Here the target is an energy of the first bright exciton of 5.453 eV for HfO2 (Pca2_1), within 0.020 eV, and the quantity we vary is the share of Hf replaced by Zr. Calculations are done with HSE06+BSE in VASP. We did not relax the structures again, since they had already been relaxed with r2SCAN. Keep in mind that calculations are available only at 0, 25, 50 and 75 %, so the answer has to be one of these settings.

The first run, at 0 %, gives 5.676 eV.

Result of the first run, at an extreme setting: too high. Settings on one side are therefore excluded, and 50 % is run next. It gives 5.288 eV.

From the last two runs, a linear estimate gives roughly 29 %. The closest available choice is 25 %, where we find 5.447 eV.

The result lies within the tolerance, and we are done.